At which biaxial strain in the (010) plane does the mean nearest-neighbour distance of CoNiSi4 (C2/m) reach 2.2724 Å, within 0.0030 Å? PET-OMAD-S calculations in UPET answer this. Calculations are available only at the following settings: -4.5, -3, -1.5 and 0 %.

The run at −3 % comes first and gives 2.2503 Å. The value so far is too low. Since stretching a crystal usually moves its atoms apart, the next run uses 0 %, which gives 2.2941 Å. By a linear estimate, the target lies at about −1.5 %. The next run uses the nearest available setting, −1.5 %, and gives 2.2739 Å. The result meets the target of 2.2724 Å within the tolerance, so no further run is needed. The search took three runs.